Screening crystals of space group R3m for a target volume per atom

The target is a volume per atom of 11.35 Å³, within 0.50 Å³, among 10 crystals of space group R3m. The volume per atom is obtained for one candidate at a time from HSE06 calculations in the unnamed code. For all candidates, the mean atomic mass is available beforehand. The values are as follows.

| candidate | mean atomic mass (u) |
|---|---|
| Hg5Te2Se3 | 150 |
| ZnS | 49 |
| Cd5Te2Se3 | 105 |
| ZrTaCN | 75 |
| Ga5Sb3P2 | 78 |
| Zn5Te2Se3 | 82 |
| AlGaIn2Sb4 | 102 |
| GeTe | 100 |
| In2Au2PdSb | 142 |
| ZnBiAsSe | 107 |

In earlier results for crystals of space group R3m, the mean atomic mass and the volume per atom mostly rise together: a higher mean atomic mass goes with a larger volume per atom. This is used to select candidates.

The first crystal calculated is Cd5Te2Se3, with the result 31.45 Å³. With the value too high, ZrTaCN is chosen next for its lower mean atomic mass of 75 u. Its result is 11.51 Å³. This crystal is the one looked for, and no further candidates need to be examined.